Worked exercise: searching crystals of space group Pm-3m that contain nitrogen for a given entropy at 298 K

The task is to find, among 15 crystals of space group Pm-3m that contain nitrogen, one whose entropy at 298 K is 21.1 J/(K·mol of atoms) to within 0.6 J/(K·mol of atoms). Each candidate is calculated in turn with PBEsol in VASP 6.6.1.

To guide the search, we use the mean atomic mass of each candidate, which is already available:

```json
[
  {"candidate": "Zr3HfN4", "mean atomic mass (u)": 63.52},
  {"candidate": "ZrHf3N4", "mean atomic mass (u)": 85.34},
  {"candidate": "Sc3ZrN4", "mean atomic mass (u)": 35.27},
  {"candidate": "ZrTi3N4", "mean atomic mass (u)": 36.36},
  {"candidate": "Ti3AlN4", "mean atomic mass (u)": 28.33},
  {"candidate": "Ti3InN4", "mean atomic mass (u)": 39.31},
  {"candidate": "Sc4SN3", "mean atomic mass (u)": 31.74},
  {"candidate": "TiGa3N4", "mean atomic mass (u)": 39.13},
  {"candidate": "Ti4CN3", "mean atomic mass (u)": 30.69},
  {"candidate": "YTi3N4", "mean atomic mass (u)": 36.07},
  {"candidate": "Ca3SbN", "mean atomic mass (u)": 51.20},
  {"candidate": "Sc3HfN4", "mean atomic mass (u)": 46.17},
  {"candidate": "Sc3TiN4", "mean atomic mass (u)": 29.85},
  {"candidate": "Ti3GaN4", "mean atomic mass (u)": 33.67},
  {"candidate": "Lu3InN", "mean atomic mass (u)": 130.75}
]
```

We can be guided by a trend seen before in crystals of space group Pm-3m that contain nitrogen: those with a higher mean atomic mass mostly have a higher entropy at 298 K.

1. The first candidate is Zr3HfN4, and its entropy at 298 K comes out as 19.6 J/(K·mol of atoms).
2. The value falls short, which points to a crystal with a higher mean atomic mass. For ZrHf3N4 (mean atomic mass 85.34 u) the calculation yields 21.3 J/(K·mol of atoms).

Since this crystal meets the target, the search is finished after two runs.